At what biaxial strain in the (001) plane does the band gap of Sc5AlInN7 (Cm) come to 1.13 eV within 0.01 eV? I determined this with r2SCAN calculations in VASP 6.6.1. The available runs cover -2.4, -1.6, -0.8 and 0 % and nothing in between.

I start at 0 % and get 1.17 eV.

My first run used a setting at one end of the available range, and the value came out too high. That left only the settings on one side. I ran −1.6 % next, and it gave 1.09 eV.

A linear estimate gives about −0.80 %. The nearest available setting is −0.8 %, and there the value is 1.14 eV.

That is close enough, so no further runs were needed.